**Target ionisation energy among films that contain scandium**

The aim is to find which of 12 films that contain scandium has an ionisation energy of 6.124 eV, within 0.090 eV. The ionisation energy is calculated with PBE in CP2K 2026.2, one candidate at a time. The underlying structures come from a prior relaxation with PBEsol. Each candidate's band gap, as obtained in earlier calculations, is given in the table.

```
candidate,crystal structure,film,band gap (eV)
YScInN3(110),I4mm,9.4 Å,0.9
YSc4N5(110),I4/m,15.3 Å,0.3
Sc2GeTe2Se2(010),Imm2,8.5 Å,0.6
Sc2AlGaN4(110),P4/mmm,8.7 Å,0.5
Sc2InN3(10-10),P-3m1,11.1 Å,0.3
ScNbO4(100),Pmn2_1,6.8 Å,2.5
ScInSe3(11-20),P6_3/mmc,6.5 Å,0.8
La2ScAlO6(11-20),R-3,8.3 Å,3.6
YSc3InN5(110),I4mm,4.6 Å,0.9
Sc4GaN5(110),C2/m,11.9 Å,0.7
ScAlTeC(11-20),R3m,3.8 Å,1.4
Sc2GaN3(10-10),P-3m1,5.4 Å,2.0
```

In films that contain scandium, earlier results link a larger band gap mostly to a higher ionisation energy. This trend guides which candidate comes next.

The search begins with ScInSe3(11-20), at 5.208 eV. Since the value falls short of the target, Sc2GaN3(10-10) follows, with a larger band gap (2.0 eV) and a result of 5.217 eV. The result is too low. Next is ScNbO4(100), whose band gap is larger (2.5 eV), giving 6.067 eV. This is within tolerance of the target, 6.124 eV, so this crystal is the one sought. The search took three runs.